Searching among crystals of space group I4mm that contain oxygen for a given formation energy

The problem is to find which of 11 crystals of space group I4mm that contain oxygen has a formation energy of -0.90 eV/atom, within 0.03 eV/atom. The formation energy is calculated with PBEsol in Quantum ESPRESSO 7.5, for one candidate at a time.

Earlier work has established the volume per atom of all candidates. The values are as follows.

```
candidate	volume per atom (Å³)
TiWO5	17.4
Ca3HfGeO7	12.6
ZrHfN2O	17.3
Sr3NbAlO7	13.0
VWO5	16.5
VMoO5	16.3
Ba2ZrNb3Pb2O12	13.6
Sr3HfGeO7	13.4
Ba3NbRhO7	14.6
SnPbTeO2	19.3
Ba3HfGeO7	14.7
```

For crystals of space group I4mm that contain oxygen, earlier results indicate that the formation energy is mostly higher where the volume per atom is larger. The choice of candidate is guided accordingly. The search starts at VMoO5, whose calculated formation energy is -2.06 eV/atom. This is too low, so a crystal with a larger volume per atom is taken next: SnPbTeO2, with a volume per atom of 19.3 Å³. It gives -0.90 eV/atom. This crystal is therefore the one sought, and the search ends here.